Calculations with PBEsol in VASP 6.6.1 are used to find the share of Zn replaced by Mg at which Zn8TeSeS6 (Cm) attains a density of 4.7 g/cm³, to within 0.1 g/cm³. Runs can be carried out at 0, 25, 62.5, 87.5 and 100 %, and at no other setting.

The first run, at 100 %, gives 2.6 g/cm³. The value from the first run, made at the end of the available range, is too low. The search accordingly moves to the settings that remain on one side, beginning with 87.5 %, which gives 2.8 g/cm³. Continuing in the same direction, the next run at 62.5 % gives 3.3 g/cm³. Because the previous step fell short, the setting is advanced to 25 %. The result is 4.1 g/cm³. The value moved toward the target without reaching it, and the search continues further at 0 %, which gives 4.6 g/cm³. The result therefore matches the target of 4.7 g/cm³ within the tolerance, and no further runs are needed.